This page records a search for the pressure that gives SF6 (Im-3m) a band gap of 8.264 eV, within 0.010 eV. All runs were made with MGGAC in VASP. The crystal structures had been relaxed with HSE06+D3 before these calculations. No settings other than 0, 2, 4, 6 and 8 GPa are accessible for the runs.

A starting run at 0 GPa yields 8.130 eV. Too low a value was returned by the first run, made at an extreme setting. This left settings on a single side, of which 4 GPa was taken next. It gave 8.199 eV. The last two runs are joined by a straight line, which meets the target at about 7.8 GPa. The nearest setting, 8 GPa, gives 8.346 eV. The linear estimate from the last two runs is about 5.8 GPa. At 6 GPa, the closest setting available, 8.271 eV is obtained. The target of 8.264 eV is reached within the tolerance. No further settings were tried.

All runs described above are listed in the table below, in the order in which they were carried out.

| pressure (GPa) | band gap (eV) |
|---|---|
| 0 | 8.130 |
| 4 | 8.199 |
| 8 | 8.346 |
| 6 | 8.271 |